The task is to find the biaxial strain in the (001) plane that gives SiGeSn2O8 (Pmmm) a mean nearest-neighbour distance of 1.8918 Å within 0.0010 Å. Each run is a rigid-ion Morse calculation in LAMMPS. The set of possible settings is fixed: -1, -0.5, 0, +0.5 and +1 %.

At 0 %, the first calculation gives 1.9017 Å. So far the value is too high. The next setting follows from the fact that stretching a crystal usually moves its atoms apart, which points to −0.5 %. Its result is 1.8967 Å. A linear estimate from the last two points puts the target near −0.99 %. The closest setting that can be run is −1 %, and it gives 1.8914 Å. The search ends at −1 %, where the value of 1.8914 Å meets the target. It needed three runs.